Goal: a volume per atom of 9.65 Å³ (within 0.02 Å³) for SiC (P6_3mc), to be reached by adjusting the biaxial strain in the (0001) plane. All runs used Tersoff in LAMMPS 22 Jul 2025. We could run the calculations at -1, 0, +1 and +2 %, and at no other settings.

A first calculation at 0 % gave 9.80 Å³.

Result too high. Because stretching a crystal usually gives it more volume, the search moved to -1 %, which returned 9.64 Å³.

That met the target within the tolerance. The search was closed after two runs.